## Picking one of the crystals of space group C2 by its formation energy

The task is to find, among 13 crystals of space group C2, a crystal with a formation energy of −2.7386 eV/atom give or take 0.0900 eV/atom. We work through the candidates one by one, using SevenNet-l3i5 in SevenNet.

The table below gives the mean nearest-neighbour distance for each candidate, taken from earlier calculations.

```
candidate      mean nearest-neighbour distance (Å)
Si3Ge2SnN8                                   1.783
TiMoN                                        2.065
LaLuNb2O8                                    1.983
Sc2GaInSi4O14                                1.720
Li2Ta2SiGeO10                                1.802
Nb4AsP3                                      2.553
AlAgTeS                                      2.478
AlGa3Ag4S8                                   2.367
Ga2CuAgTe2S2                                 2.451
Si2GeO6                                      1.644
AlInHgSe2S2                                  2.407
Si5Ge6Pb                                     2.448
ScInSi2O7                                    1.728
```

When choosing among crystals of space group C2, it helps that a larger mean nearest-neighbour distance has mostly gone with a higher formation energy in earlier results for such crystals. We let this guide the search.

The first candidate is Li2Ta2SiGeO10, and its formation energy comes out at −2.5356 eV/atom.

The value lies above the target, so we turn to ScInSi2O7, whose mean nearest-neighbour distance of 1.728 Å is smaller. It comes out at −2.7005 eV/atom.

With that, this crystal meets the target of −2.7386 eV/atom, and no further candidates need checking.